The task is to find the pressure at which the density of Zn2Sn3O8 (C2/m) reaches 6.064 g/cm³, within 0.010 g/cm³, using PET-OMat-S calculations in UPET. Only the settings 0, 1.5, 3 and 4.5 GPa were available for the runs.

The search begins at 1.5 GPa, with a result of 6.144 g/cm³.

It is known that pressure raises the density. With the current value too high, this points to 0 GPa, and the result there is 6.062 g/cm³.

Here the target of 6.064 g/cm³ is met within the tolerance, after two runs in total.

By interpolating between the runs, the setting that gives exactly 6.064 g/cm³ comes to about 0.04 GPa.